### Density of ScH2 (fluorite) as a function of biaxial strain in the (001) plane

Goal: find the biaxial strain in the (001) plane at which the density of ScH2 (fluorite) equals 2.870 g/cm³ to within 0.006 g/cm³. Method: PBEsol calculations in VASP 6.6.1. For this question, the set of allowed settings is fixed: 0, +1, +2 and +3 %.

The first setting tried is +3 %, which gives 2.849 g/cm³. At this point the result is too low. It is known that stretching a crystal usually lowers its density. Applying this, the next setting is +2 %, and the run gives 2.881 g/cm³. No available setting meets the tolerance. The settings +2 % and +3 % are neighbours, and the target of 2.870 g/cm³ falls between their results. Of these, +2 % comes closest, with 2.881 g/cm³. Linear interpolation between them places the target at about +2.3 %.